# Finding a crystal with a given volume per atom among crystals that contain nickel

The question is which of 10 crystals that contain nickel reaches a volume per atom of 13.92 Å³, to within 0.50 Å³. Each candidate is calculated separately with PBE, using VASP.

The mean atomic mass is known for all candidates and is given below.

| candidate | mean atomic mass (u) |
|---|---|
| Ba5HoNi3Ag3 (Pmc2_1) | 112.61 |
| MnNi3 (Pmmm) | 57.75 |
| Ta3CoNi2C (Fd-3m) | 104.45 |
| SrIn4Ni (Cmcm) | 100.93 |
| FeNi2Hg3 (Fd-3m) | 129.17 |
| Fe6Co2Ni3Pt (Pm) | 68.67 |
| VNi2B12 (C2/c) | 19.87 |
| LaNiIrAs2 (P3_221) | 107.93 |
| BaTl6Ni3 (Cmcm) | 153.97 |
| Dy3Ni3P4 (I-43d) | 78.75 |

For crystals that contain nickel, earlier results give a useful rule: when the mean atomic mass is higher, the volume per atom is mostly larger too. The choice below follows this rule. The first candidate is BaTl6Ni3. Its volume per atom comes out as 24.22 Å³. The result is above the target. The next choice is a crystal with a lower mean atomic mass: SrIn4Ni, at 100.93 u. It gives 24.20 Å³. This is too high, so the next candidate should have a lower mean atomic mass. We take MnNi3, whose mean atomic mass is 57.75 u. It gives 11.48 Å³. Linear estimate from the last two results: mean atomic mass about 66.03 u. The nearest remaining candidate, Fe6Co2Ni3Pt at 68.67 u, gives 11.79 Å³. This is too low, so the next candidate should have a higher mean atomic mass. We take Dy3Ni3P4, whose mean atomic mass is 78.75 u. It gives 17.01 Å³. The search ends here without a match. From the results so far and the rule that guided the search, the wanted crystal should have a mean atomic mass between 68.67 u and 78.75 u. None of the untried candidates falls in that range. The closest result was that of Fe6Co2Ni3Pt, at 11.79 Å³.